# Finding the strain along [010] under uniaxial stress that gives Si3Ge5 (Cm) a target mean nearest-neighbour distance

The aim is to find the strain along [010] under uniaxial stress at which Si3Ge5 (Cm) has a mean nearest-neighbour distance of 2.4099 Å (tolerance 0.0004 Å). Calculations were run with SevenNet-0 in SevenNet. The available settings are limited to -3, -2, -1 and 0 %.

Run 1 is at -1 % and gives 2.4156 Å. It is known that stretching a crystal usually moves its atoms apart. As the value at this point was too high, -3 % was chosen next and returned 2.4097 Å. The result falls within the tolerance, which completes the search. By interpolation, the value of exactly 2.4099 Å corresponds to roughly -2.93 %.